Finding the biaxial strain in the (001) plane at which TiSnPb2O6 (Fm-3m) reaches a given band gap

Search for the biaxial strain in the (001) plane that brings the band gap of TiSnPb2O6 (Fm-3m) to 4.062 eV, within 0.020 eV, using GLLB-SC calculations in GPAW. These calculations use geometries relaxed earlier with r2SCAN. We are restricted to 0, +0.75, +1.5 and +2.25 %. Any other setting cannot be run.

Began at 0 % and got 4.498 eV. An end setting was used first and its value is too high. Only one side is left to search, and +1.5 % comes next, with 4.203 eV.

A straight line through the last two runs reaches the target at about +2.22 %. Nearest available setting is +2.25 %, which gives 4.065 eV. That meets the target of 4.062 eV within tolerance. No further runs needed.